## Search among crystals that contain bismuth for a wanted minimum direct gap

One candidate at a time, the minimum direct gap is calculated with G0W0@PBEsol in VASP until one of 12 crystals that contain bismuth gives 3.80 eV within 0.10 eV. The structures used here were first relaxed with PBE+D3(BJ). Candidates with their known mean atomic mass:

\begin{tabular}{lrr}
\hline
candidate & structure & mean atomic mass (u) \\
\hline
BiF5 & I4/m & 50.66 \\
BiTeCl & P6\_3mc & 124.01 \\
Bi2Te2Se & R3m & 150.43 \\
BiSb3Te2Se4 & Pm & 114.53 \\
YBiTeO2 & I4mm & 91.50 \\
BiIO & P4/nmm & 117.29 \\
Bi2IBrO2 & P4mm & 109.46 \\
BiAsTeSe2 & R3m & 113.89 \\
BiClO & P4/nmm & 86.81 \\
Bi2S3 & R-3m & 102.83 \\
BiSbTeSe2 & R3m & 123.26 \\
BiSbTe2S & R3m & 123.60 \\
\hline
\end{tabular}

For crystals that contain bismuth, mean atomic mass and minimum direct gap have mostly moved in opposite directions in earlier results: a higher mean atomic mass, a smaller minimum direct gap. Candidates are picked accordingly.

First candidate: BiIO, with a minimum direct gap of 2.70 eV.

Being below the target, this result points to a crystal with a lower mean atomic mass. Bi2S3, whose mean atomic mass is 102.83 u, gives 0.89 eV.

Bi2S3 does not follow the rule of thumb: its result is further from the target. Other factors besides the mean atomic mass play a part. A lower mean atomic mass should raise the result. Candidate BiF5 (50.66 u) gives 4.92 eV.

Since the value is above the target, BiClO follows, with its higher mean atomic mass of 86.81 u. It gives 3.81 eV.

The target was 3.80 eV, and this crystal meets it. Search stopped after four runs.